### Search over share of Se replaced by S for a target band gap in WMoSe4 (single layer)

Calculations with PBEsol in Quantum ESPRESSO are used to find the share of Se replaced by S at which the band gap of WMoSe4 (single layer) equals 1.80 eV to within 0.01 eV. The search is confined to 0, 37.5, 62.5, 75 and 100 %, since runs are possible at these settings only.

A first run at 100 % gives a value of 1.82 eV.

Setting 75 % was chosen next. The first run, at the end of the available range, had given a value above the target, which leaves only settings on one side. The run with 75 % gives 1.80 eV. This agrees with the target within tolerance, which ends the search.